### Selecting a crystal from crystals of space group I4/m by its volume per atom

The volume per atom of 11 crystals of space group I4/m is to be calculated with PBE in VASP, one candidate at a time, until one meets 14.168 Å³ within 0.300 Å³. The candidates and their known mean atomic mass are listed below.

| candidate | mean atomic mass (u) |
|---|---|
| Ni4W5Sb4 | 126.23 |
| HfNb4N5 | 62.01 |
| NiRu4Si10 | 49.59 |
| CoMo9B6 | 61.71 |
| V5CN4 | 32.27 |
| Ca2RuSnO6 | 39.59 |
| Sn4O5 | 61.65 |
| Sr2ZrNbO6 | 45.54 |
| Mo5As4 | 86.60 |
| Li4WO4 | 30.62 |
| NbMn4Ni4As4 | 65.16 |

Since earlier results for crystals of space group I4/m show a higher mean atomic mass mostly accompanying a larger volume per atom, the search among them relied on this tendency.

1. For the first candidate, Sr2ZrNbO6, the calculation gives 13.785 Å³.
2. Since the result lies below the target, we turn to a crystal with a higher mean atomic mass, namely NiRu4Si10 (49.59 u), which yields 14.249 Å³.

Its value matches the target of 14.168 Å³ within the tolerance, so this crystal is the one the search was looking for.